The aim is to find, among 12 crystals that contain copper, one with a mean nearest-neighbour distance of 2.090 Å within 0.008 Å. Candidates are calculated one after the other with PBEsol in GPAW.

The mean atomic mass of each candidate is already known and is listed below.

```
candidate	structure	mean atomic mass (u)
Ga6CoCu	P-6m2	67.60
Al3NiCu2	P4/mmm	44.46
Al6Cu3Pt	Pm	54.76
Cu6Te5Se	Cm	91.52
CuO	rock salt	39.77
CuAu	Amm2	130.26
Cu2AuBi3	P-3m1	158.50
Cu5Ir3	Cmm2	111.80
ZnCu5	P-3m1	63.85
CoNiCu2	Cm	61.18
Cu5AuBr6	P3m1	82.84
Cu5AgSn6	P-3m1	94.82
```

Earlier results for crystals that contain copper show that those with a higher mean atomic mass mostly have a larger mean nearest-neighbour distance. This trend guides the choice of candidates.

The first candidate is Cu2AuBi3, with a mean nearest-neighbour distance of 2.712 Å. The value is too high, so we turn to Al3NiCu2, whose mean atomic mass is lower at 44.46 u. Its result is 2.519 Å. Being above the target, this calls for a lower mean atomic mass. CuO, at 39.77 u, gives 2.094 Å. This crystal meets the target of 2.090 Å within the tolerance, and the search stops.